Search over strain along [0001] under uniaxial stress for the target volume per atom of B6O (R-3m)

This entry tracks a search for the strain along [0001] under uniaxial stress that brings the volume per atom of B6O (R-3m) to 7.11 Å³, within 0.01 Å³, using PBEsol calculations in VASP 6.6.1. Calculations are available only at the following settings: -4.5, -3, -1.5 and 0 %.

Starting from -4.5 %, the first result is 7.02 Å³.

The value so far is too low. Since stretching a crystal usually gives it more volume, the next setting to try is -3 %, which gives 7.11 Å³.

This is within the tolerance of the target, so the search stops here after two runs.